Thickness of a film with (100) faces and the electron affinity of SnSiO4 (I-4)

We search for the thickness of a film with (100) faces that brings the electron affinity of SnSiO4 (I-4) to 4.935 eV within 0.020 eV, using HSEsol in the unnamed plane-wave code. We relax all structures with PBEsol before these calculations. The setup permits calculations at 5.3, 7.9, 10.5 and 13.1 Å and at no other settings.

A first calculation at 13.1 Å returns 5.144 eV. The search opens at the extreme end of the range, and the result there is too high. That leaves settings on one side only. We run 10.5 Å next and obtain 4.997 eV. That moves toward the target but falls short, so we continue to 7.9 Å and get 4.949 eV. This lies within the tolerance around the target of 4.935 eV, so the search stops after three runs.